I want to know at what strain along [1-100] under uniaxial stress the volume per atom of ZrPt2Se6 (P-3m1) comes to 21.580 Å³, within 0.020 Å³, and I determine this from PBE+D3(BJ) calculations run in VASP 6.6.1. For this check, calculations are possible at -2, -1, 0, +1 and +2 % only, and I cannot add intermediate settings.

Starting point: 0 %, with a result of 21.419 Å³. The value so far is too low. Since stretching a crystal usually gives it more volume, I moved to +1 %, which gave 21.498 Å³.

A straight line through the last two runs reaches the target at about +2.0 %. The nearest available setting is +2 %, which gives 21.581 Å³. This value is acceptable, and I stopped the search.